Among 10 crystals that contain barium, one with a bulk modulus of 38 GPa to within 4 GPa was sought. Candidates were calculated one at a time with MACE-MPA-0 in MACE.

Earlier calculations provide the volume per atom of each candidate, as given in the table below.

```
candidate   structure  volume per atom (Å³)
BaSrZn2Ge2      P-6m2                  26.9
BaSrTiMnO6       Pmmm                  12.4
BaSrCuTeO2     P4/mmm                  21.1
BaHfAl2O6      P2_1/m                  14.3
Ba3Ta2PbO9      P-3m1                  16.5
BaGe5          P6/mmm                  23.3
BaNaNbSnO6      F-43m                  13.7
BaMg2Sb2        P-3m1                  32.7
BaSr5O6         P-62m                  18.2
Ba2ZrHfO6      P4/mmm                  15.1
```

For crystals that contain barium, earlier results indicate that the bulk modulus is mostly lower where the volume per atom is larger. This relation was used to choose candidates.

To begin, BaHfAl2O6 is taken, giving a bulk modulus of 71 GPa. The value lies above the target. The search therefore moves to BaSr5O6, whose volume per atom of 18.2 Å³ is larger, and obtains 73 GPa. This step, to BaSr5O6, took the result away from the target despite the rule of thumb, and the volume per atom is therefore not all that matters. As the value is above the target, BaGe5 is chosen next for its larger volume per atom of 23.3 Å³, and it gives 47 GPa. Next, BaSrZn2Ge2 is chosen, since its volume per atom of 26.9 Å³ lies nearest to 25.1 Å³, where a straight line through the last two results meets the target. It gives 43 GPa. A linear estimate from the last two results places the target near a volume per atom of 31.4 Å³, so BaMg2Sb2, at 32.7 Å³ the closest among those left, is calculated next. It yields 39 GPa. This crystal is therefore the one sought, and the search ends here.